Using PET-MAD-S 1.6 in UPET 0.3.1, we calculate the maximum zone-centre phonon frequency without LO shift of 16 crystals of space group R-3 one by one until a value of 849.6 cm⁻¹, within 20.0 cm⁻¹, turns up. The table below lists the mean nearest-neighbour distance for each candidate, taken from earlier calculations.

| candidate | mean nearest-neighbour distance (Å) |
|---|---|
| Zr3CN | 2.2740 |
| HfCu2WO6 | 1.9587 |
| HfTeH2O6 | 1.5575 |
| Li2NbSbO6 | 1.9637 |
| Ge | 2.4676 |
| HfZnF6 | 2.0071 |
| ZrCu2WO6 | 1.9589 |
| Al7CCl12 | 2.3125 |
| TiZnBr6 | 2.5344 |
| TeSO6 | 1.7000 |
| VAuO3 | 1.8785 |
| Li2SbPO6 | 1.7796 |
| PdSnCl6 | 2.4760 |
| Cu2WSnO6 | 1.9602 |
| Li2MoGeS6 | 2.3938 |
| CaPdBr6 | 2.5489 |

Earlier results for crystals of space group R-3 show that those with a larger mean nearest-neighbour distance mostly have a lower maximum zone-centre phonon frequency without LO shift. We use this to guide the choice. The first candidate is TiZnBr6, with a maximum zone-centre phonon frequency without LO shift of 231.8 cm⁻¹. That's too low, so next is a crystal with a smaller mean nearest-neighbour distance: VAuO3, at 1.8785 Å. It gives 786.1 cm⁻¹. A straight line through the last two results puts the target at a mean nearest-neighbour distance of about 1.8034 Å. Of the remaining candidates, Li2SbPO6 comes closest, with 1.7796 Å, and gives 862.5 cm⁻¹. This is the crystal we were looking for, so the search ends here.